The target is a band gap of 1.696 eV for WO3 (P4/ncc), with a tolerance of 0.070 eV. Runs with PBEsol in Quantum ESPRESSO are made at different values of the thickness of a film with (100) faces until it is met. The accessible settings are limited to 5.3, 7.9, 10.5 and 13.2 Å.

The search begins at 5.3 Å, which yields 2.569 eV. The opening run, at an outermost setting, returned a value above the target. All remaining candidates lie on one side of it. The search continues with 7.9 Å, which gives 1.680 eV. This meets the target of 1.696 eV within the tolerance. Two runs were needed in total.